At what strain along [11-20] under uniaxial stress is the density of AlNi2 (P-3m1) equal to 7.147 g/cm³, within 0.004 g/cm³? r2SCAN+rVV10 calculations in the unnamed plane-wave code give the answer. Runs are possible only at the following settings: 0, +1.5, +3 and +4.5 %.

First run: +4.5 %, result 7.099 g/cm³.

The current value is too low. It is known that stretching a crystal usually lowers its density. This points to +3 %, and the run there gives 7.148 g/cm³.

At +3 % the result is 7.148 g/cm³, which meets the target of 7.147 g/cm³ after two runs.